This search goes through 10 crystals that contain selenium to find one with a volume per atom of 29.22 Å³ within 0.40 Å³. The calculations use SevenNet-l3i5 in SevenNet, one crystal at a time.

Each candidate's mean atomic mass, which is known beforehand, is given below.

```
candidate           mean atomic mass (u)
ReMoSe2C2 (P2/m)                    77.4
Zn4TeSeS2 (P3m1)                    66.5
SnSe2O6 (Pa-3)                      41.4
BaAg2GeSe3S (Cm)                    86.8
HgSe (P3_221)                      139.8
Cu3SeS2 (P-6m2)                     55.6
MnGe4Te3Se2 (I4mm)                  88.6
TiCdCu2Se4 (I-42m)                  75.4
NiCuSe2 (P3m1)                      70.0
Zn2TeSe (P-4m2)                     84.3
```

In earlier results for crystals that contain selenium, crystals with a higher mean atomic mass were mostly found to have a larger volume per atom. This is taken into account when selecting the next candidate.

The first candidate is Zn2TeSe, and its volume per atom comes out as 26.53 Å³. Since the value is too low, the next candidate is MnGe4Te3Se2, with a higher mean atomic mass of 88.6 u. Its result is 25.21 Å³. The step to MnGe4Te3Se2 increased the distance to the target. Clearly the mean atomic mass does not account for everything, so we continue. To bring the value up, we go to a higher mean atomic mass. The candidate HgSe, at 139.8 u, gives 29.03 Å³. This crystal is the one sought, and the search ends with three runs in total.